## Biaxial strain in the (001) plane as a means of fixing the volume per atom of MgSe (rock salt)

For MgSe (rock salt), the biaxial strain in the (001) plane is sought that gives a volume per atom of 20.914 Å³, with a tolerance of 0.050 Å³. All runs use PET-OMAD-S in UPET. The protocol allows calculations at -1.2, 0, +1.2 and +2.4 % and at no intermediate or further settings.

An initial run at 0 % returns 20.196 Å³.
At this stage the result is too low, and stretching a crystal usually gives it more volume. Setting +1.2 % is therefore run next. It gives 20.561 Å³.
Drawing a straight line through the two latest results puts the target near +2.4 %, so the next run is at +2.4 %. It gives 20.935 Å³.
With this result inside the tolerance, the search is concluded.